## Searching crystals that contain silicon for a target mean nearest-neighbour distance

Which of 9 crystals that contain silicon has a mean nearest-neighbour distance of 2.5012 Å, within 0.0300 Å? We calculate the mean nearest-neighbour distance one candidate at a time with r2SCAN in VASP.

The table below lists the mean atomic mass of each candidate, which is already known.

```
candidate,mean atomic mass (u)
NbMoSi2 (R-3m),61.3
PdPt5SiGe2 (Amm2),139.5
LaLuSi2O7 (C2),43.8
Si3Ge4Sn (Pm),61.7
NbSiC (P4/nmm),44.3
ZrTaSiC (R3m),78.1
NbWSi3C5 (P3m1),42.1
BaSiF6 (R-3m),34.9
HfSiGe2O8 (Cmmm),40.0
```

Among crystals that contain silicon, a higher mean atomic mass has mostly gone with a larger mean nearest-neighbour distance in earlier results, and the search uses this as a guide. Starting from NbSiC, the calculated mean nearest-neighbour distance is 1.9676 Å. With the result too low, we turn to ZrTaSiC, which has a higher mean atomic mass (78.1 u). Result: 2.3505 Å. The value lies below the target. Next is PdPt5SiGe2, whose mean atomic mass of 139.5 u is higher, and it gives 2.4867 Å. With this result, the crystal that was looked for is found after three runs.